To find the strain along [110] under uniaxial stress giving Ca2In3As3 (P4mm) a uniaxial stress of 0.6 GPa (tolerance 0.1 GPa), a series of PBEsol calculations was carried out in the unnamed plane-wave code. Results can only be obtained for -1, -0.5, +0.5 and +1 %.

The first run, at −0.5 %, gives −0.3 GPa.
At this stage the result is too low. It is known that more stretching needs more tensile stress, so the search moved to +1 %, which gave 0.6 GPa.
The result is within the tolerance, and no further runs are needed.